## Matching a wanted effective electron mass within crystals of space group C2/m

Candidates: 12 crystals of space group C2/m. Target effective electron mass: 0.30 mₑ, within 0.02 mₑ. Method: WC in SIESTA, one candidate at a time.

The table lists the minimum direct gap for each candidate. The values come from earlier calculations.

```
candidate  minimum direct gap (eV)
Mg3HgF8                        3.6
KTlO                           1.7
Y2ScAlO6                       4.2
ScAlIn2O6                      1.5
Ba2LaSbO6                      3.4
Si3SnO8                        2.9
Mg5ZnS6                        2.2
PbSbS2Br                       1.2
In4SiO8                        1.2
Ba4HfSnO8                      3.2
Lu2ScAlO6                      3.8
La2ScAlO6                      4.0
```

For crystals of space group C2/m, minimum direct gap and effective electron mass tend to rise together. Earlier results show a larger minimum direct gap mostly paired with a larger effective electron mass. This steers the choice.

1. The opening candidate, Mg3HgF8, yields 0.60 mₑ.
2. The result exceeds the target. So the search moves to a smaller minimum direct gap, picking Mg5ZnS6 (2.2 eV). The result is 0.37 mₑ.
3. The linear estimate calls for a minimum direct gap near 1.8 eV. The closest remaining candidate is KTlO, with 1.7 eV. The result is 0.38 mₑ.
4. The rule of thumb fails for KTlO. The result moved away from the target. The minimum direct gap is only a partial guide. Since the result exceeds the target, the next candidate should have a smaller minimum direct gap. This is PbSbS2Br (1.2 eV), which gives 0.29 mₑ.

This crystal fits the requirement. No further candidates are needed.